# Finding the right biaxial strain in the (001) plane for the band gap of Si (Cmcm)

In this part we want to find the biaxial strain in the (001) plane at which the band gap of Si (Cmcm) reaches 0.48 eV, within 0.01 eV. To answer this we ran calculations with PBE in GPAW. Our choice was restricted to the settings we could actually run, which were -2.25, -1.5, -0.75 and 0 %.

We started at 0 % and got 0.52 eV. The value from the first run, at the extreme setting, was too high. With only one direction left to go, we moved on to -1.5 %. This run gave 0.45 eV. From a straight line through the last two runs we expect the target at about -0.86 %. The nearest setting is -0.75 %, giving 0.48 eV. That is within the tolerance, so the search stops here.